A search over pressure for the wanted lattice parameter a of CsBr (CsCl type)

Take CsBr (CsCl type). We change its pressure until the lattice parameter a is 4.115 Å, within 0.020 Å. The calculations are PBEsol, done in VASP 6.6.1. There are runs at 0, 2, 4 and 8 GPa. Those are the only settings we can use.

Start with 0 GPa. The value comes out at 4.247 Å. The value came out too high. What we know is that pressure usually shortens the lattice parameters. So 2 GPa is the sensible next step. It gives 4.111 Å. That is close enough to the target. The search took two runs. For exactly 4.115 Å, interpolation between the runs points to about 1.94 GPa.